Using UPET 0.3.1 with PET-MAD-S 1.6, the search determines the strain along [001] under uniaxial stress at which the transverse strain of Zr2HfTiO8 (I-42m) equals -0.14 %, within a tolerance of 0.03 %. No runs can be made between the listed settings, which are -1.6, -0.8, +0.8 and +1.6 %.

A first calculation at +1.6 % yields -0.26 %.

The latest result is too low. The next setting is taken from the side indicated by the fact that a crystal that is stretched in one direction usually shrinks across it, so the search proceeds to +0.8 %, where the value is -0.14 %.

Since the result falls inside the tolerance, the search is complete after two runs.